This section describes a search among 10 crystals that contain zinc for a Young's modulus of 95.59 GPa (tolerance 3.00 GPa). Candidates were calculated sequentially with SevenNet-l3i5 in SevenNet 0.13.0. The table below gives the formation energy of each candidate, taken from earlier calculations.

| candidate | structure | formation energy (eV/atom) |
|---|---|---|
| Zn13Cr | C2/m | -0.010 |
| ZnCdSn2O6 | R3 | -1.462 |
| ZnCdSnO4 | Imma | -1.290 |
| Mg6ZnO7 | C2/m | -2.503 |
| MgZnHg3Te5 | Cm | -0.367 |
| ZnCdSnO4 | Pmma | -1.415 |
| CaZn2SnO4 | C2/m | -1.527 |
| Zn3Cd2Te3Se2 | Cm | -0.540 |
| Zn2CuSnO4 | C2/m | -1.077 |
| Zn2CdSnO4 | C2/m | -1.052 |

Among crystals that contain zinc, a higher formation energy has in earlier results mostly gone with a lower Young's modulus. The selection of candidates was guided accordingly.

The first calculation, for Zn2CdSnO4, yields a Young's modulus of 90.32 GPa. Being below the target, this result points to a lower formation energy. Zn2CuSnO4, with -1.077 eV/atom, was therefore calculated next and gives 74.27 GPa. Contrary to the expected trend, Zn2CuSnO4 moves the result away from the target, so the formation energy cannot be the sole guide. As the result falls short of the target, we turned to ZnCdSnO4 (Pmma), whose formation energy is lower (-1.415 eV/atom). The calculated value is 125.23 GPa. A linear estimate from the two most recent results places the target near a formation energy of -1.218 eV/atom. The nearest remaining candidate is ZnCdSnO4 (Imma), with -1.290 eV/atom, which yields 97.09 GPa. This is the crystal sought, identified after four runs.